Finding the pressure that gives MgSnN2 (P3m1) a chosen density

For MgSnN2 (P3m1), we look for the pressure at which the density comes to 5.438 g/cm³, within 0.030 g/cm³. Each run is a calculation with MACE-MPA-0 in MACE 0.3.16. Calculations are available only at the following settings: 0, 4, 8, 12 and 16 GPa.

A first run at 0 GPa yields 4.896 g/cm³. The value so far is too low. Since pressure raises the density, the next setting should lie on the side this indicates, so we try 4 GPa. It gives 5.055 g/cm³. Taking the last two runs and joining them with a straight line, we expect the target at roughly 13.6 GPa. The closest available setting, 12 GPa, gives 5.319 g/cm³. If we draw a straight line through the last two results, it meets the target near 15.6 GPa. We run at 16 GPa, the closest setting available, and obtain 5.433 g/cm³. This lies close enough to the target, and we stop here.